The aim was to find which of 17 crystals of three elements had a bulk modulus of 55.9 GPa, within 8.0 GPa. The bulk modulus was calculated for one candidate at a time with MACE-MPA-0 in MACE. Values of the volume per atom were available from earlier calculations for all candidates. They are collected in the table below.

| candidate | volume per atom (Å³) |
|---|---|
| Ag4SO (P-43m) | 22.55 |
| Hf2Ta3C5 (Cm) | 12.29 |
| V6RuGe (Pm-3) | 13.23 |
| Zn3CuO4 (Amm2) | 12.35 |
| ScZnAu6 (C2/m) | 17.80 |
| TmInAu2 (Heusler) | 21.00 |
| Zr2Ti3N5 (C2/m) | 10.75 |
| Ni3PdGe4 (P2_1/m) | 14.42 |
| ZrSiO4 (P-42_1m) | 10.45 |
| LiAl2Co (Heusler) | 12.42 |
| TiInO3 (cubic perovskite) | 12.22 |
| MgSiAs2 (P3m1) | 25.23 |
| IrRu3O8 (C2/m) | 11.00 |
| In2CdSe4 (I-4) | 30.61 |
| Ti2CoCu (P4/mmm) | 13.86 |
| LiCdH2 (P4/mmm) | 12.24 |
| Ru8Si7Ge (Cm) | 13.98 |

Among crystals of three elements, a larger volume per atom mostly went with a lower bulk modulus in earlier results, and the search made use of this.

The first candidate was Ni3PdGe4, with a bulk modulus of 120.3 GPa. This was too high, so a crystal with a larger volume per atom came next: ScZnAu6, with a volume per atom of 17.80 Å³. It gave 115.7 GPa. To bring the value down, a larger volume per atom was needed. TmInAu2, with a volume per atom of 21.00 Å³, came next and gave 89.0 GPa. The straight line through the two latest results met the target at a volume per atom of about 24.97 Å³, and MgSiAs2, at 25.23 Å³, was the nearest candidate left. It gave 44.2 GPa. From the last two results, a straight line pointed to a volume per atom of about 24.13 Å³. The remaining crystal closest to this was Ag4SO, with 22.55 Å³. Its result was 54.1 GPa. This crystal met the target of 55.9 GPa and was therefore the one sought.